Using Stillinger-Weber in LAMMPS 22 Jul 2025, we search for the biaxial strain in the (0001) plane at which the density of Zn3SeS2 (P3m1) equals 4.508 g/cm³ within 0.010 g/cm³. The settings you can choose from are 0, +1.5, +3 and +4.5 %, and nothing in between can be run.

Our first run is at +1.5 %. The result is 4.440 g/cm³.

At this point the result is too low, and stretching a crystal usually lowers its density. The search therefore continues with 0 %, which yields 4.511 g/cm³.

This lies within the tolerance of the target, so no further runs are needed.

By interpolation, the setting for exactly 4.508 g/cm³ is about +0.06 %.